I am searching for the biaxial strain in the (001) plane that brings the strain normal to the plane of PtIrSi2 (Pmn2_1) to −0.825 %, within 0.200 %. Each run is a PBEsol calculation in Quantum ESPRESSO. I can only run the calculations at -2, -1, +1 and +2 %.

Run 1 at −2 %: 1.817 %. So far the result is too high. I know that a crystal that is stretched in a plane usually gets thinner across it, so the next setting to try was +1 %. It gave −0.867 %.

Good enough: the result is within tolerance, and I made two runs in total. For exactly −0.825 %, interpolation between runs gives a setting of about +0.95 %.